The exercise asked at which shear strain between [100] and [010] the mean nearest-neighbour distance of Cu3Sn (Pmmn) reached 2.6173 Å, within 0.0005 Å. Calculations with r2SCAN in GPAW 26.7.0 were used to answer it. Runs could be carried out only at 0, +1.2, +2.4 and +3.6 %, so the search was restricted to these settings.

At 0 %, the first calculation gave 2.6203 Å. With the first run at the end of the available range and its result too high, every remaining candidate lay on one side. We took +1.2 % next and obtained 2.6174 Å. This was within the tolerance of the target, and the search ended after two runs.